The aim was to find the strain along [110] under uniaxial stress at which the volume per atom of Cu2HgI4 (I-42m) reached 34.776 Å³, within 0.040 Å³. This was determined by calculations with PBE in VASP 6.6.1. The runs were restricted to the following settings: -2.4, -1.2, 0, +1.2 and +2.4 %.

Starting at 0 %, the calculation returned 34.948 Å³.

The value so far was too high. Since stretching a crystal usually gives it more volume, the next run used -2.4 %, which gave 34.547 Å³.

The straight line through the two most recent results crossed the target near -1.0 %. At -1.2 %, the nearest available setting, the result was 34.753 Å³.

The result lay within the tolerance around the target of 34.776 Å³, so no further run was made.

All runs were recorded in the table below, in the order in which they were carried out.

```
strain (%)  volume per atom (Å³)
0                         34.948
-2.4                      34.547
-1.2                      34.753
```